For InAlSb2 (R3m), the aim was to find the pressure at which the minimum direct gap reaches 1.307 eV, to within 0.020 eV. The calculations were made with LAK in VASP 6.6.1. For the structures themselves, I relied on an earlier relaxation with PBE. The calculations can only be carried out at 0, 1, 2 and 4 GPa, so the answer is limited to these settings.

The calculation at 1 GPa, the first of the series, gave 0.996 eV.

The result is too low, but a single run cannot indicate the direction. A second run at 0 GPa gave 0.846 eV.

A linear estimate from the last two runs places the target at about 3.1 GPa. I ran the nearest available setting, 4 GPa, and obtained 1.314 eV.

With this result the target is met within the tolerance, after three runs.